# Screening crystals that contain platinum by Debye temperature

We want a crystal among 11 crystals that contain platinum whose Debye temperature is 335.13 K to within 7.00 K. Each candidate is calculated separately with PET-OMat-S in UPET 0.3.1. The table lists the known mean atomic mass of every candidate.

| candidate | structure | mean atomic mass (u) |
|---|---|---|
| Co2NiCu11Pt2 | I4/mmm | 79 |
| LiIn2Pt | Heusler | 108 |
| NiPtMo2 | Pmmm | 111 |
| FeCo6Pt | Cmcm | 76 |
| Pd3PtSi4 | Pm | 78 |
| Al3Ni3CuPt | P4mm | 64 |
| YNiPt4 | Cmmm | 155 |
| CoPtSi2 | P4mm | 78 |
| Ti2Pt2SiGe | P-4m2 | 98 |
| Al3Pt5 | Cmmm | 132 |
| In2Pt | antifluorite | 142 |

Among crystals that contain platinum, a higher mean atomic mass has mostly gone with a lower Debye temperature in earlier results, and the search uses this. For Pd3PtSi4, the first candidate, the calculated Debye temperature is 353.96 K. The value is too high. Moving to a higher mean atomic mass, we take Co2NiCu11Pt2, whose mean atomic mass is 79 u, and obtain 334.24 K. The result meets the target, so this crystal ends the search.